### Share of P replaced by Sb as a control on the lattice parameter c of Zn2PN3 (Cmc2_1)

At which share of P replaced by Sb would the lattice parameter c of Zn2PN3 (Cmc2_1) come to 4.987 Å, within 0.005 Å? We answered this with PET-MAD-S 1.6 runs in UPET. Runs were possible only at 0, 8.33, 12.5 and 25 %.

The search began at 12.5 %, with a result of 4.996 Å. The result exceeded the target. To find the direction, a second run followed at 25 %, which gave 5.067 Å. The direction was wrong, so we turned to 8.33 % on the opposite side. This gave 4.973 Å. Between the neighbouring settings 8.33 % and 12.5 % the result passed the target of 4.987 Å, but both values were outside the tolerance. We therefore recorded 12.5 %, whose value of 4.996 Å was closest, and noted that a straight line between the two results reached the target at about 10.9 %.